The task: among 9 crystals of four elements, find one whose minimum direct gap is 1.9 eV, within 0.1 eV. We run PBE in GPAW 26.7.0 for one crystal at a time. The crystal structures were relaxed beforehand with a different method, rev-vdW-DF2. Each candidate comes with a known mean atomic mass, listed here:

```
candidate    structure  mean atomic mass (u)
SnPbTeSe        Pmn2_1                 133.1
GeSnSeS             Pm                  75.6
Mo4Te2SeS5          Cm                  73.2
MoSiN2Cl4         Amm2                  36.7
W2Mo2Te7Se        P3m1                 127.6
WMoTe2Se2        P-6m2                 115.5
MoSiN2F4          Amm2                  28.5
GeBi2Sb2Te7      P-3m1                 135.6
Sn8TeSe5S2          Pm                  96.0
```

Earlier results for crystals of four elements link the two properties the opposite way: a higher mean atomic mass mostly comes with a smaller minimum direct gap. This holds for crystals of four elements, and we use it to guide the choice.

The first candidate is Sn8TeSe5S2. Its minimum direct gap comes out as 0.7 eV. The result is too low. We move to a lower mean atomic mass and take MoSiN2F4 (28.5 u). It gives 2.3 eV. A straight line through the last two results puts the target at a mean atomic mass of about 45.4 u. Of the crystals left, MoSiN2Cl4 comes nearest, at 36.7 u. It gives 1.9 eV. It meets the target within the tolerance. We have found our crystal.